To find which of 10 crystals that contain nitrogen reaches a minimum direct gap of 3.54 eV within 0.10 eV, we ran WC calculations in Quantum ESPRESSO, one candidate at a time. Before these calculations, all structures had already been relaxed with PBEsol.

The candidates and their already known mean atomic masses were as follows.

```
candidate           mean atomic mass (u)
SrHfN2 (R-3m)                         74
YAl2InN4 (Pmmm)                       39
ScGaN2 (R-3m)                         36
AlB3N4 (Pm)                           14
GaBN2 (P3m1)                          27
Ca2MgCdI2N2 (Cmm2)                    62
YGa4BN6 (P3m1)                        39
ScAlGaN3 (I4mm)                       31
ScAl2GaN4 (P-42m)                     28
Sc3Al2N5 (C2/m)                       26
```

For crystals that contain nitrogen, earlier results indicated that the minimum direct gap is mostly smaller where the mean atomic mass is higher. The choice was guided by this. We started with SrHfN2, which gave 0.76 eV. Since the result was too low, we chose ScAlGaN3, with a lower mean atomic mass (31 u). Its result was 0.77 eV. Too low. The next candidate, AlB3N4, had a lower mean atomic mass of 14 u and came out at 3.57 eV. It was within the tolerance, so this crystal was the one sought and the search stopped.